Biaxial strain in the (0001) plane and the density of TaN (P-62m)

This section asks one question. What biaxial strain in the (0001) plane gives TaN (P-62m) a density of 14.5 g/cm³, within 0.1 g/cm³? Runs with PBEsol in Quantum ESPRESSO settle it. We can compute results at 0, +1, +2 and +3 %, and at no other setting.

At +2 %, the first run yields 14.0 g/cm³. The current result is too low. Because stretching a crystal usually lowers its density, the search turned to +1 %, which gave 14.2 g/cm³.

The last two runs suggest, on a straight line, about −0.5 %. So the next run is at 0 %, the nearest setting. It gives 14.5 g/cm³. This is close enough to the target of 14.5 g/cm³. The search stops here.

Each run is listed in the table below, in sequence.

<table>
<tr><th>strain (%)</th><th>density (g/cm³)</th></tr>
<tr><td>2</td><td>14.0</td></tr>
<tr><td>1</td><td>14.2</td></tr>
<tr><td>0</td><td>14.5</td></tr>
</table>